## Searching crystals that contain gallium for a wanted effective electron mass

We search 9 crystals that contain gallium for an effective electron mass of 0.202 mₑ, within 0.010 mₑ, calculating one candidate after another with GLLB-SC as implemented in GPAW. The geometries were taken from an earlier relaxation carried out with LDA. Earlier calculations give the minimum direct gap of each candidate, as listed below.

| candidate | structure | minimum direct gap (eV) |
|---|---|---|
| Ga3AlN4 | P3m1 | 4.03 |
| GaIn2P3 | Cm | 1.74 |
| Sc2AlGaO6 | P-6m2 | 6.12 |
| Al3GaSbAs3 | Cm | 1.80 |
| GaPO4 | P3_121 | 8.29 |
| Ga2O3 | C2/m | 4.87 |
| Al2GaInO6 | Cm | 5.16 |
| GaN | wurtzite | 3.44 |
| GaInO3 | P6_3/mmc | 4.05 |

The choice is guided by earlier results for crystals that contain gallium: those whose minimum direct gap is larger mostly have an effective electron mass that is larger. The first candidate is GaIn2P3, with an effective electron mass of 0.117 mₑ. Since the result is below the target, the next candidate should have a larger minimum direct gap. We pick GaN (3.44 eV), which gives 0.203 mₑ. It therefore matches the target of 0.202 mₑ, and the search is complete.